# Finding the strain along [100] under uniaxial stress that gives LaTaO4 (P2_1/c) a set density

Goal: a density of 7.552 g/cm³ ± 0.006 g/cm³ for LaTaO4 (P2_1/c), by varying the strain along [100] under uniaxial stress. Calculations: PET-OMat-S, UPET. Runs can be made at -1.5, -0.75, 0, +0.75 and +1.5 % only.

The first run, at +0.75 %, gives 7.583 g/cm³.

Stretching a crystal usually lowers its density. With the value too high, the search moves to +1.5 %, which gives 7.549 g/cm³.

The target of 7.552 g/cm³ is met within the tolerance, and the search stops here.